The question here is at which biaxial strain in the (10-10) plane the volume per atom of La2Se2S (P-6m2) reaches 34.699 Å³, within 0.080 Å³. We answer it with PBE calculations in GPAW 26.7.0. The available settings are limited to -2.4, -1.2, 0, +1.2 and +2.4 %.

We start at -2.4 % and get 34.293 Å³. Our current value is too low, and stretching a crystal usually gives it more volume. The search therefore moves to 0 %, which gives 35.133 Å³.

From a straight line through the previous two runs, the estimate is about -1.2 %. The next run is at -1.2 %, as near to it as we can get, giving 34.720 Å³. The result is close enough to the target, so we are done after three runs.